### Selecting among crystals that contain oxygen by elastic constant C33

To find which of 15 crystals that contain oxygen reaches an elastic constant C33 of 313.63 GPa within 10.00 GPa, the candidates are calculated one after another with MACE 0.3.16 at the MACE-MPA-0 level. Previous calculations have established the formation energy for each candidate, and the table that follows gathers these results.

```
candidate            formation energy (eV/atom)
CaLi2SiO4 (P3_121)                      -2.8167
CdCu3SiSnO8 (R3m)                       -1.2998
TlCuC2O6 (R-3)                          -1.1933
La4ZrSi2O12 (R-3)                       -3.3157
Na2Li2Ta3NbO12 (R3)                     -2.7704
Al2TeO2 (I4/mmm)                        -1.8637
Ag3AsO3 (R3c)                           -0.6341
MgAl3GaCdO8 (R3m)                       -2.6286
Zn3HgO4 (P3m1)                          -1.2175
SmYCuO4 (I4mm)                          -2.7928
ZnCdGePbO6 (R3)                         -1.3603
Zn2Cd3CuO6 (P3m1)                       -1.1319
RbScHf2O6 (P4/mmm)                      -3.1690
Zn4CuO5 (R3m)                           -1.3515
CsRbCl2O6 (R3m)                         -0.9355
```

Among crystals that contain oxygen, earlier results indicate that a higher formation energy mostly goes together with a lower elastic constant C33, which served as a guide in selecting the next candidate.

Beginning with Zn2Cd3CuO6, one obtains an elastic constant C33 of 160.88 GPa. As the result falls short of the target, the search turns to a crystal with a lower formation energy, namely Na2Li2Ta3NbO12 (-2.7704 eV/atom), and obtains 200.92 GPa. Because the last value is too low, RbScHf2O6 is chosen next for its lower formation energy of -3.1690 eV/atom, yielding 313.19 GPa. This value matches the target of 313.63 GPa within the tolerance, so this crystal is the one sought.